Finding the share of Si replaced by Sn at which SiGe (zinc blende) reaches a target shear modulus

At which share of Si replaced by Sn does the shear modulus of SiGe (zinc blende) come to 27 GPa, within 1 GPa? Calculations with PET-OMat-S, run in UPET, are used to settle this. The available settings are 0, 25, 50, 75 and 100 %, and runs at any other setting are not possible.

The first run, at 0 %, gives 53 GPa. With the starting setting at the edge of what is available and its result above the target, the search can only proceed in one direction. It moves to 25 %, where the calculation returns 44 GPa. A straight line through the last two runs reaches the target at about 72 %. The nearest available setting is 75 %, which gives 30 GPa. Since the last change helped but fell short, the setting is pushed further to 100 %. The result there is 27 GPa. The result is within the tolerance, so the workflow accepts it and stops the search.